Using r2SCAN in VASP 6.6.1, we vary the biaxial strain in the (001) plane for SnPbTeS (Pmm2) until its density comes to 6.63 g/cm³, within 0.02 g/cm³. Keep in mind that runs can be done only at -3, -1.5, 0, +1.5 and +3 %.

Starting at 0 %, we get 6.43 g/cm³.

The current result is too low. We know that stretching a crystal usually lowers its density, so we move to −1.5 %, and the value there is 6.54 g/cm³.

From the last two runs, a linear estimate places the target at about −2.7 %. At −3 %, the nearest available setting, we obtain 6.64 g/cm³.

The result lies within the tolerance, and the search is done after three runs.